## Tuning the strain normal to the plane of Ni2BiAs (P-6m2) by biaxial strain in the (0001) plane

Aim: find the biaxial strain in the (0001) plane at which Ni2BiAs (P-6m2) has a strain normal to the plane of 2.2 % (tolerance 0.2 %). Method: PET-MAD-S 1.6, run in UPET. The available settings are -1.5, -0.75, +0.75 and +1.5 %. No runs are possible between or beyond them.

Began at -0.75 % and got 1.0 %.

-1.5 % next, because the value is too low and a crystal that is stretched in a plane usually gets thinner across it. Result: 2.1 %.

That meets the target of 2.2 % within tolerance. No further runs needed.